Screening cadmium-doped crystals for a target substitution energy

The task is to find, among 13 cadmium-doped crystals, a crystal whose substitution energy is 1.06 eV to within 0.20 eV. The substitution energy is computed with PBEsol in the unnamed plane-wave code, one crystal after another.

From earlier calculations we have the following values of distance to the site's neighbours for the candidates.

| candidate | crystal structure | defect | mean distance to neighbours (Å) |
|---|---|---|---|
| Ti2O3 | R-3c | Cd-doped, cell of 40 atoms | 2.237 |
| AlAgHg2S4 | I-42m | Cd-doped, cell of 40 atoms | 2.549 |
| La2Zn2SbAsO2 | P4mm | Cd-doped, cell of 32 atoms | 2.841 |
| TiAl5Ru6 | Cmmm | Cd-doped, cell of 36 atoms | 2.658 |
| InRh | CsCl type | Cd-doped, cell of 32 atoms | 2.792 |
| ScInCu2O4 | P-3m1 | Cd-doped, −1% biaxial strain in the (0001) plane, cell of 32 atoms | 2.250 |
| ZrAg5 | P4/mmm | Cd-doped, cell of 24 atoms | 2.955 |
| GaAl3As4 | P-3m1 | Cd-doped, cell of 32 atoms | 2.740 |
| Ca2NiH4 | Cmmm | Cd-doped, cell of 28 atoms | 2.641 |
| Ni4CuAuSn2 | R-3m | Cd-doped, cell of 32 atoms | 2.781 |
| InGaZnO4 | R3m | Cd-doped, cell of 28 atoms | 2.129 |
| Ag5HgSn2 | Pm | Cd-doped, cell of 32 atoms | 2.959 |
| TiAl2O5 | Cmcm | Cd-doped, cell of 48 atoms | 2.171 |

Earlier results for cadmium-doped crystals show that those with a larger distance to the site's neighbours mostly have a lower substitution energy. We use this to decide which candidate to try next. Our first candidate, Cd-doped Ti2O3, gives 4.22 eV. The value exceeds the target. Next is Cd-doped Ca2NiH4, with a larger distance to the site's neighbours, namely 2.641 Å. The calculation gives 1.41 eV. The linear estimate through the last two points is a distance to the site's neighbours of about 2.691 Å. We calculate Cd-doped TiAl5Ru6, whose distance to the site's neighbours of 2.658 Å is closest, and get 2.85 eV. This is a step in the wrong direction: Cd-doped TiAl5Ru6 moved away from the target even though the distance to the site's neighbours suggested otherwise. We carry on. Since the value is too high, the next choice is Cd-doped ZrAg5, with a larger distance to the site's neighbours of 2.955 Å. The result is -0.18 eV. A linear estimate from the last two points suggests a distance to the site's neighbours near 2.833 Å. The closest remaining candidate is Cd-doped La2Zn2SbAsO2, at 2.841 Å, which gives 0.26 eV. As the value falls short of the target, the next candidate is chosen with a smaller distance to the site's neighbours. This is Cd-doped GaAl3As4 (2.740 Å), which yields 1.07 eV. So this is the crystal we were looking for.